## Effect of pressure on the lattice parameter a of NiPd3Ge4 (Pm)

The pressure is varied until the calculated lattice parameter a of NiPd3Ge4 (Pm) comes within 0.0040 Å of 5.6905 Å. All runs use PET-OMat-S in UPET. The setting can take only the values 0, 2.5, 5, 7.5 and 10 GPa, and no others are available for calculation.

The first run, at 0 GPa, gives 5.7612 Å. At this stage the result was too high. It is known that pressure usually shortens the lattice parameters. Accordingly, the search moved to 5 GPa, where the calculated value was 5.7229 Å. Drawing a straight line through the two latest results gives about 9.2 GPa for the target. The run is made at 10 GPa, the nearest available setting, and yields 5.6900 Å. This result lies within the tolerance, and the search ended.

In order of execution, the runs were as follows.

| pressure (GPa) | a (Å) |
|---|---|
| 0 | 5.7612 |
| 5 | 5.7229 |
| 10 | 5.6900 |